# Screening crystals of space group P-6m2 for a target mean nearest-neighbour distance

Target: a mean nearest-neighbour distance of 2.53 Å within 0.05 Å, among 9 crystals of space group P-6m2. Each candidate is calculated in turn with SevenNet-l3i5 in SevenNet 0.13.0. Known mean atomic mass of the candidates:

```
candidate,mean atomic mass (u)
Ba2TlPCl2,96.8
Y6ZnAg,88.3
Na2LiSbO4,29.8
Sc3InN4,38.2
TaWMo2C4,75.6
ZrIn2S2N2,59.0
Ba2Sc2As2C,75.2
Mg3CuS4,33.1
TiCrN2,32.0
```

Earlier results for crystals of space group P-6m2 show that a higher mean atomic mass mostly goes with a larger mean nearest-neighbour distance. This guides the choice among the candidates.

For Ba2TlPCl2, the first candidate, the mean nearest-neighbour distance is 3.29 Å.

This is too high, so a crystal with a lower mean atomic mass comes next: ZrIn2S2N2, with 59.0 u. It gives 2.42 Å.

Too low, hence a higher mean atomic mass. Ba2Sc2As2C, at 75.2 u, gives 2.73 Å.

Search ended without a match after three runs. From the results and the search rule, the wanted crystal should have a mean atomic mass between 59.0 u and 75.2 u, but no untried candidate falls in that range. Closest result: ZrIn2S2N2, at 2.42 Å.